Among 10 films that contain fluorine, a crystal is sought whose ionisation energy equals 6.425 eV, within 0.080 eV. Each candidate is calculated in turn with PBEsol in VASP. For each candidate, the mean nearest-neighbour distance is known from earlier calculations and is given here.

\begin{tabular}{lrrr}
\hline
candidate & crystal structure & film & mean nearest-neighbour distance (Å) \\
\hline
RbLiF2(001) & C2/c & 11.6 Å & 2.045 \\
LiSbBr2F2(100) & Pmn2\_1 & 5.9 Å & 2.171 \\
SnPbOF2(100) & Pmmn & 15.9 Å & 2.244 \\
LiAgF2(11-20) & P6\_3/mmc & 7.3 Å & 2.022 \\
KF(001) & rock salt & 15.9 Å & 2.640 \\
YOF(0001) & R-3m & 18.8 Å & 2.294 \\
Zn3Hg2F10(001) & – & 8 Å, Hg at the surface & 1.991 \\
Rb2SiF6(110) & Fm-3m & 11.9 Å & 1.973 \\
MgCdF4(100) & Cmmm & 7.0 Å & 2.021 \\
Cs2PtF6(110) & Fm-3m & 6.3 Å & 2.189 \\
\hline
\end{tabular}

Earlier results for films that contain fluorine show that those with a larger mean nearest-neighbour distance mostly have a lower ionisation energy, and this guides the choice.

First in line is KF(001). Its calculated ionisation energy is 6.050 eV. Too low a result leads to YOF(0001), a candidate with a smaller mean nearest-neighbour distance (2.294 Å). The calculation gives 6.408 eV. This crystal is therefore the one sought, and the search ends.